The task is to find the strain along [010] under uniaxial stress at which the transverse strain of ZrTiN (Cmmm) reaches -0.25 %, within 0.05 %. This is determined by calculations with PET-OMAD-S in UPET. Runs are limited to -2, -1, +1 and +2 %.

Run 1 at +2 % gives -0.46 %. The current result is too low. Since a crystal that is stretched in one direction usually shrinks across it, the next run uses -1 %, on the side this indicates. It gives 0.24 %. A straight line through the last two runs reaches the target at about +1.1 %. The nearest available setting is +1 %, which gives -0.23 %. This meets the target: at +1 % the value is -0.23 %, after three runs in total.